**Selecting among crystals of space group F-43m by maximum zone-centre phonon frequency without LO shift**

We look among 16 crystals of space group F-43m for one with a maximum zone-centre phonon frequency without LO shift of 1024.7 cm⁻¹, to within 30.0 cm⁻¹. Each candidate is calculated separately with PBE in VASP 6.6.1.

For each candidate we already have the mean nearest-neighbour distance from previous calculations, as listed here:

```
candidate  mean nearest-neighbour distance (Å)
Li4CoF7                                  1.855
Li4FeF7                                  1.861
CeCdNi4                                  2.637
HfGeO4                                   1.798
Zr5SiN8                                  2.024
KLaMgMoO6                                2.112
KAgGeF6                                  2.040
Ti5SiN8                                  1.915
SiGeO4                                   1.635
NbMnAlCo                                 2.573
Ni2CuSn                                  2.600
TiTaCuRu                                 2.704
RbClO4                                   1.769
AlNiCu2                                  2.506
Cu2AuBi                                  2.886
Hf5SiN8                                  2.011
```

We rely on a trend seen earlier for crystals of space group F-43m: where the mean nearest-neighbour distance is larger, the maximum zone-centre phonon frequency without LO shift is mostly lower. This helps decide which candidate comes next. Run 1: AlNiCu2, giving 296.8 cm⁻¹. Too low. We move to a crystal with a smaller mean nearest-neighbour distance, namely SiGeO4 (1.635 Å), which gives 1122.5 cm⁻¹. The last two results, joined by a straight line, indicate a mean nearest-neighbour distance of about 1.738 Å. The next candidate is therefore RbClO4, whose mean nearest-neighbour distance of 1.769 Å is closest, and the calculation gives 1014.8 cm⁻¹. This crystal falls within the tolerance of the target, so the search ends with it.